Finding a crystal with a chosen band gap among crystals that contain manganese

Which of 10 crystals that contain manganese had a band gap of 3.411 eV, within 0.200 eV? To find out, we calculated the band gap of one candidate at a time, using HSE06 in VASP 6.6.1. As a first step, done beforehand, the crystal structures had been relaxed with PBEsol.

The table below lists the mean atomic mass of each candidate, which was already known before the search.

\begin{tabular}{lr}
\hline
candidate & mean atomic mass (u) \\
\hline
NaMnPO4 (Pnma) & 24.7 \\
Mn3TlTe3 (P6\_3/m) & 107.4 \\
Na2MnF6 (Fm-3m) & 23.9 \\
MnTl4SnF12 (R-3m) & 67.7 \\
MnIn2AgSe2S2 (Fmm2) & 76.8 \\
MnRu3Ge4 (R3) & 81.1 \\
CsMnF3 (cubic perovskite) & 49.0 \\
MnIn2AgSe3S (Cm) & 82.7 \\
NaMnAs (P4/nmm) & 50.9 \\
MnNiF4 (Cmmm) & 31.6 \\
\hline
\end{tabular}

Our choice was guided by earlier results for crystals that contain manganese. In those, a higher mean atomic mass had mostly come with a smaller band gap. We started with MnNiF4. Its band gap was 4.063 eV. The result was above the target. We therefore picked CsMnF3, with a higher mean atomic mass of 49.0 u, and got 6.166 eV. The calculation for CsMnF3 moved away from the target. This went against the rule of thumb, so the mean atomic mass did not tell the whole story. The search continued. We were above the target. Following the rule of thumb, we tried MnRu3Ge4, whose mean atomic mass of 81.1 u is higher. The result was 0.000 eV. Using a linear estimate from the last two results, we expected the target at a mean atomic mass of about 63.3 u. Among the remaining candidates, MnTl4SnF12 was nearest, at 67.7 u. It gave 3.466 eV. The value lay within the tolerance, so this crystal was the one, and the search was complete after four runs.